For HfSiC2 (Cm), the question is which biaxial strain in the (001) plane brings the volume per atom to 11.26 Å³, within 0.03 Å³. Runs with LDA in VASP 6.6.1 settle it. We are restricted to the settings -3, -2, -1 and 0 %, since these are the only ones for which calculations can be run.

The search starts at 0 %, where the calculation gives 11.68 Å³.

The value so far is too high. Since stretching a crystal usually gives it more volume, the next setting lies on the side that corrects this, and it is -2 %. It gives 11.36 Å³.

The last two runs, joined by a straight line, point to roughly -2.6 %. At -3 %, the nearest available setting, the result is 11.19 Å³.

Between the results for -3 % and -2 %, which are neighbours among the available settings, lies the target of 11.26 Å³. Neither result falls within the tolerance, so no setting satisfies the search. The nearer is -3 %, giving 11.19 Å³, and a straight line between the two results would reach the target at about -2.6 %.